The question addressed was at what pressure the change in volume per atom of LiI (rock salt) would be -10.947 %, with a tolerance of 0.500 %. It was answered by a series of PET-OMat-S calculations in UPET. The calculations were restricted to 1, 2, 3 and 4 GPa, and no other settings were available.

The search began at 2 GPa, where the result was -8.079 %. This was higher than the target. A single result did not show in which direction to move, so the calculation was repeated at 3 GPa, which gave -11.077 %. This met the target of -10.947 % within the tolerance, and no further runs were made. From interpolation between the results, the value of -10.947 % itself would be obtained at roughly 2.96 GPa.